**Candidates from films with (110) faces for a given work function**

Using GPAW with PBEsol, candidates among 10 films with (110) faces are calculated one by one until one has a work function of 4.599 eV, within 0.040 eV.

Known mean nearest-neighbour distance values for the candidates, from earlier calculations:

```
candidate     crystal structure                    film  mean nearest-neighbour distance (Å)
Hf2Au(110)                    –  9 Å, Au at the surface                                2.862
ZnRu2Si(110)             P4/mmm                   8.2 Å                                2.492
WSiGe(110)                 I4mm                   9.2 Å                                2.547
CoSi2(110)                    –  9 Å, Si at the surface                                2.292
WMo2(110)                I4/mmm                   8.9 Å                                2.646
MnRh(110)             CsCl type                  10.6 Å                                2.546
CoNiW2(110)                Pmmm                   4.3 Å                                2.473
ZrSiGe(110)                F222                   6.6 Å                                2.588
HfCu(110)             CsCl type                  11.3 Å                                2.697
Hf4CuAu(110)                  –  9 Å, Cu at the surface                                2.757
```

Guide for the choice: in earlier results for films with (110) faces, a larger mean nearest-neighbour distance mostly comes with a smaller work function.

Starting with HfCu(110), the work function comes out at 4.059 eV. The result is below target. Next comes ZnRu2Si(110), whose mean nearest-neighbour distance is smaller at 2.492 Å, and it gives 4.819 eV. A straight line through the last two results puts the target at a mean nearest-neighbour distance of about 2.551 Å. Nearest among those left is WSiGe(110) (2.547 Å), which gives 4.438 eV. Drawing a straight line through the two latest points gives a mean nearest-neighbour distance of roughly 2.524 Å. MnRh(110), with 2.546 Å, is nearest and yields 4.658 eV. Search ends without a match. From the results so far and the rule guiding the search, the wanted crystal should have a mean nearest-neighbour distance between 2.546 Å and 2.547 Å, but none of the untried candidates falls in that range. Closest result: MnRh(110), with 4.658 eV. Total: four runs.